Task: find the biaxial strain in the (111) plane that gave MgO (rock salt) a density of 3.51 g/cm³, to within 0.01 g/cm³. The calculations were done with rigid-ion Morse in LAMMPS 22 Jul 2025. Calculations were limited to the settings -2.4, -1.2, 0, +1.2 and +2.4 %.

Starting at -2.4 %, we found 3.63 g/cm³. The result so far was too high. Since stretching a crystal usually lowers its density, the next run used 0 %, which gave 3.51 g/cm³. With the result inside the tolerance around the target of 3.51 g/cm³, the search finished after two runs.